## MgZn3Se2S2 (P3m1): lattice parameter a controlled by pressure

At which pressure does MgZn3Se2S2 (P3m1) attain a lattice parameter a of 3.92 Å, to within 0.01 Å? This was determined from PET-OMat-S calculations performed with UPET. Calculations are available only at the following settings: 0, 2, 4 and 8 GPa.

The first setting, 0 GPa, gives a value of 4.00 Å.

Because pressure usually shortens the lattice parameters, a value that is too high indicates on which side the target lies. The next run was therefore made at 4 GPa and yielded 3.92 Å. With the target of 3.92 Å reproduced within the tolerance, the search is complete.